Minimum direct gap screening across crystals of three elements

Target: a minimum direct gap of 2.746 eV, within 0.100 eV, among 14 crystals of three elements. Each candidate is calculated separately with HSEsol in VASP. Structures: relaxed with HSE06 prior to the calculations reported here. Known mean atomic mass of the candidates:

```
candidate         structure  mean atomic mass (u)
V2Zn2O7                C2/m                 31.33
InBiO3                   Cm                 74.36
Sr2HfSe4             I4/mmm                 95.66
GeSiO3     cubic perovskite                 29.74
Cd6SeS5               P-62m                 76.14
AlBiO3                   Cm                 56.79
ZrGeO3     cubic perovskite                 42.37
TaNO                 P2_1/c                 70.32
ZnMoO4                 P2/c                 37.55
Mg6SeS5               P-62m                 32.09
Ca6SeS5               P-62m                 39.98
KTlO                   C2/m                 86.49
Sr5TeSe4               I4/m                 88.16
Sr2MgSb2             Cmc2_1                 88.61
```

Among crystals of three elements, a higher mean atomic mass mostly goes with a smaller minimum direct gap, according to earlier results. The choice of the next candidate follows this trend.

First, GeSiO3 is calculated, giving 3.429 eV. Since the result exceeds the target, the search turns to ZrGeO3, whose mean atomic mass is higher, at 42.37 u. Its result is 2.785 eV. With a deviation from 2.746 eV inside the tolerance, this crystal is the one sought.